We look for the pressure that brings the lattice parameter c of HfAlWC (P-6m2) to 13.8433 Å (tolerance 0.0090 Å), using PBEsol in VASP. Runs are possible only at 0, 2, 4 and 8 GPa.

We start at 2 GPa and get 13.7877 Å.

Because pressure usually shortens the lattice parameters, a value that is too low calls for a step toward 0 GPa. That run yields 13.8386 Å. The target of 13.8433 Å is reached at 0 GPa, where the value is 13.8386 Å.